Task: among 12 lithium vacancies, identify one whose defect formation energy is 0.938 eV to within 0.100 eV. The defect formation energy is obtained with PBE calculations in GPAW, one crystal at a time. From earlier calculations, the outward shifts of the neighbours of the candidates are as follows.

| candidate | crystal structure | defect | mean outward shift of neighbours (Å) |
|---|---|---|---|
| Li3In | I4/mmm | Li vacancy (site 1 of 2), cell of 31 atoms | 0.0 |
| Li2BrCl | R-3m | Li vacancy, cell of 27 atoms | 0.1 |
| LiBeAs | P4/nmm | Li vacancy, cell of 47 atoms | 0.0 |
| Li2InPd | F-43m | Li vacancy (next to 4 In and 4 Li), cell of 31 atoms | −0.1 |
| LiAl2Ir | Heusler | Li vacancy, cell of 31 atoms | −0.1 |
| Li4BrCl3 | Cmmm | Li vacancy (next to 1 Br and 5 Cl), cell of 31 atoms | 0.1 |
| Li5CuCl6 | P3m1 | Li vacancy (site 3 of 5), cell of 35 atoms | 0.2 |
| Li2ZnSi3 | P3m1 | Li vacancy (10-fold site), cell of 23 atoms | 0.0 |
| Li2Zn | R3m | Li vacancy (site 2 of 2), cell of 26 atoms | 0.0 |
| Li2S | Immm | Li vacancy, +3.6% biaxial strain in the (110) plane, cell of 23 atoms | 0.1 |
| Li3Bi | Fm-3m | Li vacancy (next to 4 Bi and 4 Li), cell of 31 atoms | −0.4 |
| LiGaSe2 | R3m | Li vacancy, cell of 27 atoms | −0.2 |

In earlier results for lithium vacancies, the outward shift of the neighbours and defect formation energy mostly rise together, a larger outward shift of the neighbours going with a higher defect formation energy. This shapes the choice.

First, the Li vacancy in Li5CuCl6: 3.200 eV. Above target, so the next candidate has a smaller outward shift of the neighbours. This is the Li vacancy in Li2InPd, at −0.1 Å, giving 0.732 eV. The value is too low. Moving to a larger outward shift of the neighbours, the Li vacancy in Li3In (0.0 Å) gives 1.009 eV. We have found the crystal matching 0.938 eV, after three runs.